For GaIn3Se3S (P3m1), the aim is a volume per atom of 28.3 Å³, within 0.1 Å³. The question is what biaxial strain in the (0001) plane gets there, and r2SCAN+rVV10 calculations in the unnamed code answer it. Runs are possible at -1.2, 0, +1.2 and +2.4 %, and at no other settings.

To begin with, a calculation at 0 % yields 27.4 Å³. It is well established that stretching a crystal usually gives it more volume. Given that the current value is too low, +1.2 % is the natural next choice, and it yields 27.8 Å³. A linear estimate puts the target at about +2.7 %. With +2.4 % as the closest available setting, the calculation returns 28.2 Å³. That is within the tolerance, so the search ends after three runs.